Search for the biaxial strain in its plane that gives AgBiPCl (single layer) a target film height

The biaxial strain in its plane is to be found at which AgBiPCl (single layer) has a film height of 4.353 Å, within 0.009 Å. Calculations are done with LDA in SIESTA 5.4.2. Runs are restricted to the settings -1, 0, +1 and +2 %.

First, +1 % is tried, giving 4.425 Å. The value is too high, and the direction to go is not yet clear. A second run at −1 % gives 4.536 Å.

The last two runs, joined by a straight line, point to about +2.3 %. At +2 %, the nearest available, 4.357 Å is obtained. The target of 4.353 Å is met within the tolerance. The search is complete after three runs.